We want to know at which biaxial strain in the (100) plane the mean nearest-neighbour distance of In4Te3S3 (Cm) reaches 2.6396 Å, within 0.0006 Å. We answer this with MACE-MPA-0+D3(BJ) calculations in MACE. Runs are available at -3, -2, -1 and 0 % and at no other settings.

We begin at −2 % and obtain 2.6431 Å.

The value obtained so far is too high. Since stretching a crystal usually moves its atoms apart, the next run uses −3 %, which gives 2.6396 Å. That is within the tolerance, and the search stops here, after two runs in total.